### Tuning the mean nearest-neighbour distance of FeAs2 (Pnnm) through the pressure

At which pressure does the mean nearest-neighbour distance of FeAs2 (Pnnm) come to 2.2852 Å, within 0.0040 Å? Calculations with PBEsol in VASP answer this. The data set covers 0, 5, 10 and 20 GPa and no intermediate settings.

The search opens with a run at 5 GPa, which gives 2.3052 Å.

It is known that pressure usually brings the atoms closer together. With the current value too high, the next setting is 20 GPa, and it gives 2.2513 Å.

A linear estimate from the previous two runs gives about 10.6 GPa. Next comes 10 GPa, the nearest available setting, with 2.2851 Å.

Since this lies within the tolerance of the target, no further runs are needed.

In the order in which they were made, the runs described above are as follows.

```
pressure (GPa)	mean nearest-neighbour distance (Å)
5	2.3052
20	2.2513
10	2.2851
```